For Si2SnO6 (C2), I want to know at which strain along [100] under uniaxial stress the uniaxial stress equals −1.1 GPa to within 0.1 GPa. I run LAMMPS 22 Jul 2025 with rigid-ion Morse at a series of settings to find out. Runs are possible only at -3, -1.5, +1.5 and +3 %, so the answer has to come from these settings.

I started at +1.5 %, which gives 0.8 GPa.

The value so far was too high. Since more stretching needs more tensile stress, I moved to −3 %, on the side this points to, and obtained −1.1 GPa.

That is close enough to the target of −1.1 GPa, and the search ends here.